The question is at which strain along [001] under uniaxial stress the uniaxial stress of ZrTiMo2Si4 (Pmm2) reaches -1.312 GPa, within 0.200 GPa. Calculations with PBE in Quantum ESPRESSO 7.5 answer it. Runs are possible only at the following settings: -2, -1, +1 and +2 %.

Run 1: -2 %. Result: -2.594 GPa. The current value is too low. It is known that more stretching needs more tensile stress. The next setting is chosen on that basis. The run uses +1 %. It gives 1.243 GPa.

A straight line through the last two runs reaches the target at about -1.0 %. The nearest available setting is -1 %. It gives -1.308 GPa. The condition is fulfilled. No further runs are needed.